# Crystals that contain lanthanum screened for maximum zone-centre phonon frequency without LO shift

Goal: find, among 8 crystals that contain lanthanum, a crystal whose maximum zone-centre phonon frequency without LO shift is within 20.00 cm⁻¹ of 767.75 cm⁻¹. The maximum zone-centre phonon frequency without LO shift of each candidate is calculated separately with PET-MAD-S 1.6+D3(BJ) in UPET.

Known values of mean atomic mass for all candidates:

```
candidate  structure  mean atomic mass (u)
LaBiS2O       P4/nmm                 85.60
LaGaO3          R-3c                 51.33
LaTeCl        P6_3mc                100.65
La2Se2S        P-6m2                 93.56
Li2LaBiS4       C2/m                 61.25
LaNbO4        I4_1/a                 49.30
RbLaF4          R-3m                 50.06
LaBe2N2Cl      P-6m2                 36.73
```

Within crystals that contain lanthanum, earlier results link a higher mean atomic mass to a lower maximum zone-centre phonon frequency without LO shift in most cases. Candidates are chosen with this in mind.

1. We start with RbLaF4: 414.67 cm⁻¹.
2. Since the value is below the target, the next candidate has a lower mean atomic mass: LaBe2N2Cl at 36.73 u, giving 794.07 cm⁻¹.
3. Since the value is above the target, the next candidate has a higher mean atomic mass: LaNbO4 at 49.30 u, giving 762.02 cm⁻¹.

This is the crystal the search was looking for.